At which pressure does the density of SrSiO3 (cubic perovskite) reach 5.898 g/cm³, within 0.020 g/cm³? To answer this, calculations with HSE06 in VASP are run at several settings. Runs can be made at 0, 5, 10 and 15 GPa, but not at values in between or beyond these.

We begin at 5 GPa, where the calculation yields 5.695 g/cm³. The result up to this point is too low. It is known that pressure raises the density, so the setting has to be shifted accordingly, and with 10 GPa the calculation gives 5.805 g/cm³. A straight line through the last two runs reaches the target at about 14.2 GPa. The nearest available setting is 15 GPa, and there the result is 5.908 g/cm³. This lies within the tolerance of the target, so the search ends here.